Matching a wanted minimum direct gap with one of the sheets that contain indium

Which of 13 sheets that contain indium has a minimum direct gap of 1.8 eV, within 0.1 eV? We calculate the minimum direct gap for one candidate at a time, with r2SCAN+D3(BJ) in the unnamed code.

Each candidate's mean nearest-neighbour distance is known from earlier calculations and is shown below.

| candidate | form | mean nearest-neighbour distance (Å) |
|---|---|---|
| In4TeSeS2 | 3 layers | 2.582 |
| In2Bi2Sb2Te9 | single layer | 2.974 |
| In2TeSe | single layer | 2.740 |
| In2Se3 | single layer | 2.595 |
| InGeTe3 | 2 layers | 2.629 |
| GaInTeSe | 3 layers | 2.633 |
| GaInTe2 | 2 layers | 2.683 |
| ScInTeSe2 | single layer | 2.755 |
| Ga3InSe4 | 2 layers | 2.473 |
| InBiTe3 | single layer | 2.998 |
| Ga3In3TeSe5 | 2 layers | 2.522 |
| InSbTe2Se | 2 layers | 2.922 |
| InTe | turned 180°, Te over a hollow | 2.814 |

Earlier results for sheets that contain indium show that those with a larger mean nearest-neighbour distance mostly have a smaller minimum direct gap. We use this to guide the choice.

The calculation for GaInTe2, the first candidate, gives 1.3 eV. Since the value is too low, the next candidate has a smaller mean nearest-neighbour distance: Ga3InSe4 with 2.473 Å, giving 1.8 eV. This crystal meets the target within the tolerance, and the search ends after two runs.